Runs with LDA in GPAW 26.7.0 are used to locate the strain along [001] under uniaxial stress at which the minimum direct gap of Ba2ZrSnO6 (P4/mmm) equals 2.75 eV, within 0.03 eV. All structures had been relaxed with PBEsol prior to the calculations. Only the following settings are open for runs: -1.5, 0, +1.5 and +3 %.

At 0 % the first run gives 2.57 eV. Result too low, direction unknown from one point. Run at −1.5 % gives 2.75 eV. That meets the target 2.75 eV within tolerance. Search stopped after two runs.